We look for the strain along [0001] under uniaxial stress that brings the density of Ti2Ta2NbC5 (R3m) to 9.611 g/cm³, with a tolerance of 0.007 g/cm³. Each run uses PBEsol in VASP. Only the settings -2.25, -1.5, -0.75 and 0 % are available for runs.

You start at -1.5 % and obtain 9.663 g/cm³. So far the result is too high. We know that stretching a crystal usually lowers its density. This tells us which side to search, and the next run uses -0.75 %, which gives 9.626 g/cm³. The value moved toward the target but did not reach it. You continue to 0 % and get 9.589 g/cm³. No setting reaches the target of 9.611 g/cm³. The neighbouring settings -0.75 % and 0 % give results on either side of it, but neither lies within the tolerance. The closer one is -0.75 %, with 9.626 g/cm³. A straight line between the two results crosses the target at about -0.45 %.